## Matching a required density among crystals that contain caesium

Here the task is to find, among 9 crystals that contain caesium, a crystal with a density of 4.6 g/cm³, within 0.1 g/cm³. The density is calculated in VASP with r2SCAN, candidate by candidate. The search can draw on the mean atomic mass of each candidate, already known and given in the table below.

<table>
<tr><th>candidate</th><th>structure</th><th>mean atomic mass (u)</th></tr>
<tr><td>CsNaYTlCl6</td><td>F-43m</td><td>66.19</td></tr>
<tr><td>Cs2Y2Hg2Se5S</td><td>Amm2</td><td>105.98</td></tr>
<tr><td>Cs2NaBiI6</td><td>P4/mmm</td><td>125.92</td></tr>
<tr><td>Cs3P2BrCl8</td><td>C2/m</td><td>58.87</td></tr>
<tr><td>CsCdP</td><td>P4/nmm</td><td>92.10</td></tr>
<tr><td>CsF</td><td>rock salt</td><td>75.95</td></tr>
<tr><td>CsMnBi</td><td>P4/nmm</td><td>132.28</td></tr>
<tr><td>CsAsI4</td><td>Cmmm</td><td>119.24</td></tr>
<tr><td>CsRbTl2Cl6</td><td>F-43m</td><td>83.98</td></tr>
</table>

The choice of candidates rests on earlier results for crystals that contain caesium: in these, a higher mean atomic mass usually comes with a higher density.

For Cs2Y2Hg2Se5S, the first candidate, the calculated density is 5.6 g/cm³. Too high a result calls for a lower mean atomic mass. The choice falls on CsF, whose mean atomic mass is 75.95 u, and it gives 4.6 g/cm³. The result agrees with 4.6 g/cm³ within the tolerance, which identifies this crystal as the one sought.